This part looks for a crystal among 14 crystals of space group R-3m whose band gap is 3.048 eV, with a tolerance of 0.200 eV. Candidates are calculated one after the other with PBEsol0, using VASP 6.6.1. Before these calculations, the crystal structures were relaxed with PBEsol, which is another method.

Before the search starts, the mean atomic mass of each candidate is known. The values are given below.

```
candidate  mean atomic mass (u)
LiCoSe2                      56
CuRhO2                       50
Pb2TeS                      144
K5CuSb2                      63
Hf3Sn3N8                     72
LiCoO2                       24
ScInN2                       47
Na5BrCl4                     34
Pb2SeS                      131
RbLuO2                       73
RbLaO2                       64
RbScO2                       41
RbYO2                        52
Zr3Sn3N8                     53
```

Among crystals of space group R-3m, the band gap has mostly been found to decrease as the mean atomic mass becomes higher in earlier results, so this helped decide which candidate to try next. The first calculation is for K5CuSb2 and gives 2.137 eV. The result lies below the target, so ScInN2 is tried next, as its mean atomic mass is lower (47 u). It gives 3.811 eV. A linear estimate points to a mean atomic mass of about 54 u. Among the remaining crystals, Zr3Sn3N8 is closest (53 u). For it, 1.777 eV is found. Since the result is below the target, a crystal with a lower mean atomic mass is chosen next. This is CuRhO2, whose mean atomic mass is 50 u, and it gives 3.015 eV. Since this lies within the tolerance, this crystal is the one being searched for.